Among 11 indium-doped crystals, I looked for one with a maximum gap near the Fermi level of 1.9 eV, within 0.1 eV, calculating one at a time with r2SCAN+rVV10 in the unnamed code. For each candidate, the distance to the site's neighbours is known from previous calculations:

```
candidate,crystal structure,defect,mean distance to neighbours (Å)
AgGaS2,I-42d,"In-doped, cell of 32 atoms",2.4575
BiFeO3,R3c,"In-doped, cell of 40 atoms",2.1421
GeSnSeS,Pm,"In-doped, cell of 32 atoms",2.6829
ZnSiN2,Pna2_1,"In-doped, cell of 32 atoms",2.0757
CuSbS2,Pnma,"In-doped, cell of 32 atoms",2.5260
Ga2SnI6,R3,"In-doped, cell of 36 atoms",3.1839
Ga2S3,P6_1,"In-doped, cell of 30 atoms",2.4652
Pb3TeSeS,P3m1,"In-doped, cell of 24 atoms",2.9684
GeSb2Te4,R3m,"In-doped, cell of 28 atoms",3.0363
MgZnGeSnO6,R3,"In-doped, cell of 40 atoms",2.0970
Zn2Cd2SeS3,R3m,"In-doped, cell of 32 atoms",2.5502
```

Among indium-doped crystals, a larger distance to the site's neighbours has mostly gone with a smaller maximum gap near the Fermi level in earlier results. That steered which candidate I picked next.

First up was In-doped Pb3TeSeS, with a result of 0.2 eV. That is too low, so the next candidate needed a smaller distance to the site's neighbours: In-doped AgGaS2, with 2.4575 Å. It gave 1.5 eV. Too low, so I picked In-doped BiFeO3, whose distance to the site's neighbours of 2.1421 Å is smaller. Its result was 1.8 eV. That matches the target of 1.9 eV, so the search among the crystals ended here after three runs.